The aim here is to find the biaxial strain in the (0001) plane at which the band gap of Si3N4 (P31c) reaches 4.885 eV, to within 0.030 eV. This was done with calculations using r2SCAN in VASP. Prior to the calculations reported here, each structure was relaxed with PBEsol. Because the available runs cover just 0, +1, +2 and +3 %, the question can only be answered to the resolution of these settings.

I started at +1 %, which gives 5.088 eV. The value is above the target, but with only one result the direction is unclear, so I tried +2 % next, which gives 4.886 eV. This is within the tolerance, so the search ended here.